We searched 8 crystals of space group P4/nmm for one with a longitudinal speed of sound of 4.240 km/s, within 0.080 km/s. Each candidate was calculated in turn with PBEsol in the unnamed code.

Earlier calculations provide the volume per atom for all candidates. The table lists them.

```
candidate,volume per atom (Å³)
La2SbTe3,30.4
V2Pd,13.5
ThAsTe,26.4
ThSbS,24.1
Ta2Ni3,13.3
ThSbTe,28.9
LiAlSi,17.4
ThBiTe,30.1
```

The choice of candidates followed a trend from earlier results for crystals of space group P4/nmm. In these, the longitudinal speed of sound mostly falls as the volume per atom rises.

1. The first candidate is ThBiTe. Its longitudinal speed of sound is 3.315 km/s.
2. The result falls short of the target. ThSbS, with its smaller volume per atom of 24.1 Å³, gives 4.244 km/s.

This crystal meets the target of 4.240 km/s, and the search ends.